Find which of 12 crystals of three elements has a band gap within 0.1 eV of 0.8 eV. Each candidate is calculated in turn, using r2SCAN+D3(BJ) in the unnamed plane-wave code. From earlier calculations, the mean nearest-neighbour distances of the candidates are as follows.

```
candidate  structure  mean nearest-neighbour distance (Å)
Pd4SeS7         P3m1                                2.400
Ga4Se3S         P3m1                                2.419
GaIn3N4       P6_3mc                                2.020
NbI2O             C2                                2.332
H3C4N            P-1                                1.155
Zr2Te3Se       P-3m1                                2.817
MgGeO3          Cmcm                                1.924
CdTiO3           R3c                                1.938
GaInO3          R-3c                                1.988
Sn6BiAs3        R-3m                                2.915
GaAuO2        P4/mmm                                2.063
In5AsP4         Imm2                                2.553
```

Earlier results suggest that, for crystals of three elements, a larger mean nearest-neighbour distance usually comes with a smaller band gap, so we choose accordingly. The first candidate is MgGeO3. Its band gap comes out at 3.8 eV. Above target, so the next candidate has a larger mean nearest-neighbour distance. This is Sn6BiAs3, at 2.915 Å, giving 0.0 eV. A straight line through the last two results puts the target at a mean nearest-neighbour distance of about 2.706 Å. Of those left, Zr2Te3Se is nearest (2.817 Å) and gives 0.0 eV. Since the value falls short of the target, we choose a smaller mean nearest-neighbour distance: In5AsP4 (2.553 Å), which gives 0.9 eV. That matches the target within the tolerance, and the search is complete after four runs.